The lattice parameter a of BaCaHf2O6 (P4/mmm) as a function of the pressure

In this section I look for the pressure that brings the lattice parameter a of BaCaHf2O6 (P4/mmm) to 5.7639 Å, within 0.0060 Å, with calculations done in the unnamed plane-wave code at the r2SCAN level. Only the settings 0, 3, 6 and 9 GPa were available for the runs.

The first run, at 0 GPa, gives 5.8435 Å. It is known that pressure usually shortens the lattice parameters. As the current value was too high, this pointed towards 3 GPa, and that run returned 5.8112 Å. According to a straight line through the last two points, the target lies at about 7.4 GPa. The nearest setting that can be used is 6 GPa, which gives 5.7811 Å. A linear estimate from the last two runs puts the target near 7.7 GPa, so I chose the nearest available setting, 9 GPa, where the result is 5.7530 Å. Neither 6 GPa nor 9 GPa meets the tolerance, although the target of 5.7639 Å lies between their results and the two settings are neighbours. The closest result is 5.7530 Å, from 9 GPa. Drawing a straight line between both results gives about 7.8 GPa for the target.

For reference, every run from this search is collected in the following table, in the order they were made.

| pressure (GPa) | a (Å) |
|---|---|
| 0 | 5.8435 |
| 3 | 5.8112 |
| 6 | 5.7811 |
| 9 | 5.7530 |